Out of 8 crystals that contain scandium, we want one whose minimum direct gap comes to 5.18 eV, with a tolerance of 0.10 eV. The minimum direct gap is computed with B3LYP in the unnamed plane-wave code, one candidate after another. The crystal structures had been relaxed with PBE before these calculations. Each candidate comes with a known mean atomic mass, listed below.

```
candidate     structure  mean atomic mass (u)
ScInN2             R-3m                  46.9
ScInSiGeO7           P1                  33.9
Y2Sc2AlIn3N8         P2                  47.0
Sc2Ge2Te5            Cm                  97.0
ScIn5N6            Pmm2                  58.6
ScNbPb2O6          Pmm2                  64.8
Sc2O3             P-3m1                  27.6
Sc2Si2O7           C2/m                  23.5
```

For crystals that contain scandium, earlier results suggest that the mean atomic mass and the minimum direct gap move in opposite directions: a higher mean atomic mass mostly means a smaller minimum direct gap. The choice of candidate follows this rule.

1. We start with ScInN2, which gives 2.80 eV.
2. That is too low, so we move to a crystal with a lower mean atomic mass: Sc2Si2O7, at 23.5 u. It gives 6.67 eV.
3. Drawing a straight line through the last two points, we expect the target near a mean atomic mass of 32.5 u. We pick ScInSiGeO7 (33.9 u), the nearest remaining, and get 5.14 eV.

Its value is close enough to 5.18 eV, which makes it the crystal we wanted. The search took three runs.